This section determines the biaxial strain in the (110) plane at which the mean nearest-neighbour distance of RuSn2 (I4/mcm) reaches 2.8013 Å, within 0.0020 Å, using BEEF-vdW calculations in VASP 6.6.1. Runs can be carried out at -2, -1, 0, +1 and +2 %, and at no other setting.

Starting at 0 %, the calculation returns 2.8272 Å.

It is known that stretching a crystal usually moves its atoms apart. As the result so far is too high, the search moves to -2 %, where the value is 2.8006 Å.

With the result inside the tolerance, the search is complete after two runs.